Among 17 crystals that contain magnesium, which one reaches a minimum direct gap of 2.572 eV, within 0.100 eV? We calculate the minimum direct gap with PBEsol in GPAW, candidate by candidate. Structure relaxation was done separately, with PBE.

The candidates and their known mean atomic mass:

| candidate | mean atomic mass (u) |
|---|---|
| Mg3Cd3P4 (P-42m) | 53.4 |
| MgCdGe2O4 (Pm) | 43.2 |
| MgZn2O3 (Pmm2) | 33.8 |
| MgTaNbO6 (P4_2nm) | 43.8 |
| MgCd2Se3 (P3m1) | 81.0 |
| Mg5ZnSe6 (Cmmm) | 55.1 |
| MgSc4ZnO8 (F-43m) | 28.4 |
| MgCd2Te2Se (P3m1) | 97.2 |
| MgSiO3 (C2/c) | 20.1 |
| YMg2VO6 (Cc) | 28.4 |
| Mg2SiSnN4 (I-4) | 31.4 |
| Mg2Cd3Te4Se (Cm) | 97.5 |
| Mg5Te3Se2 (C2/m) | 66.2 |
| MgZn2Te3 (P3m1) | 89.6 |
| MgHgW2O8 (P2) | 60.0 |
| Li2MgTa2O7 (I4/mmm) | 42.7 |
| MgCdSe2 (P6_3mc) | 73.7 |

We know something from earlier results. In crystals that contain magnesium, the minimum direct gap is mostly smaller when the mean atomic mass is higher. The search uses this.

1. We start with MgSc4ZnO8. The result is 3.455 eV.
2. The result is too high. MgTaNbO6 has a higher mean atomic mass, namely 43.8 u. It comes out at 2.285 eV.
3. Drawing a straight line through the last two results gives about 40.0 u for the mean atomic mass. Of those left, Li2MgTa2O7 (42.7 u) is nearest: 2.634 eV.

That crystal meets the target of 2.572 eV. The search ends after three runs.